Our task is to find, among 9 films that contain sulfur, a crystal with an ionisation energy of 7.17 eV, within 0.07 eV. Each candidate is calculated in turn with PBE0@PBE, using GPAW 26.7.0. The crystal structures used here had been relaxed beforehand with PBEsol. From earlier calculations we already know the band gap of each candidate, as listed in the following table.

| candidate | crystal structure | film | band gap (eV) |
|---|---|---|---|
| SiS2(110) | I-42d | 9.5 Å | 4.279 |
| Zn4SeS3(010) | Cm | 9.6 Å | 4.331 |
| Na3PS4(001) | I-43m | 17.3 Å | 4.241 |
| SrSnS3(010) | Pnma | 3.9 Å | 4.493 |
| Pb3SeS2(110) | I4/mmm | 6.0 Å | 2.626 |
| LiGaS2(11-20) | P3m1 | 7.6 Å | 3.856 |
| K2S3(100) | Cmc2_1 | 10.7 Å | 3.244 |
| Cd2SeS(11-20) | P3m1 | 8.4 Å | 3.292 |
| In2TeS(110) | Pmn2_1 | 7.8 Å | 1.919 |

Earlier results for films that contain sulfur show that those with a larger band gap mostly have a higher ionisation energy, and this guides our choice among the candidates.

The first candidate is SrSnS3(010), and the calculation gives an ionisation energy of 7.65 eV.

This is too high, so a crystal with a smaller band gap is chosen next: LiGaS2(11-20), with a band gap of 3.856 eV. It gives 7.18 eV.

This crystal thus meets the target of 7.17 eV within the tolerance, and the search is complete after two runs.